A worked search: matching a target mean nearest-neighbour distance among crystals of space group Pmm2

We want to find, among 13 crystals of space group Pmm2, a crystal with a mean nearest-neighbour distance of 2.3934 Å, allowing 0.0200 Å either way. The mean nearest-neighbour distance is calculated for one candidate after another with GFN1-xTB in tblite 0.8.0. For every candidate, the mean atomic mass is already known. The table lists it.

| candidate | mean atomic mass (u) |
|---|---|
| SiGeSn | 73.1 |
| Si5GeC2 | 29.6 |
| AlGa5As4P2 | 61.4 |
| Al8AsP7 | 31.7 |
| HfSi5Ge2C4 | 42.7 |
| Al3Ga3As5N | 56.6 |
| PtRu11 | 108.9 |
| Al2In2AsP3 | 56.4 |
| TaWMo2S8 | 67.8 |
| TiMo3Se8 | 80.6 |
| GaInAsP | 72.6 |
| B4As2PN | 29.8 |
| Al3GaAs2P2 | 45.3 |

When we look at earlier results for crystals of space group Pmm2, a higher mean atomic mass tends to go with a larger mean nearest-neighbour distance. That gives us a sensible way to choose.

Our first calculation is for HfSi5Ge2C4, with a result of 2.0822 Å. To bring the value up toward the target, we try GaInAsP, with a higher mean atomic mass of 72.6 u. The result is 2.4958 Å. A linear estimate from the last two results suggests a mean atomic mass of about 65.2 u. Among the crystals still left, TaWMo2S8 is nearest, at 67.8 u. Its result is 2.4323 Å. From a linear estimate through the last two points, the target lay near a mean atomic mass of 64.9 u. The nearest candidate left was AlGa5As4P2, with 61.4 u. Its result was 2.4533 Å. With AlGa5As4P2, the search moved away from the target despite the rule of thumb. The mean atomic mass does not decide everything, and we continue. To bring the value down toward the target, we try Al2In2AsP3, with a lower mean atomic mass of 56.4 u. The result is 2.4290 Å. If the mean atomic mass and the result were linked by a straight line, the target would sit at about 49.1 u. We choose Al3GaAs2P2, whose mean atomic mass of 45.3 u is closest, and get 2.3986 Å. This lies within the tolerance, so the search ends with this crystal.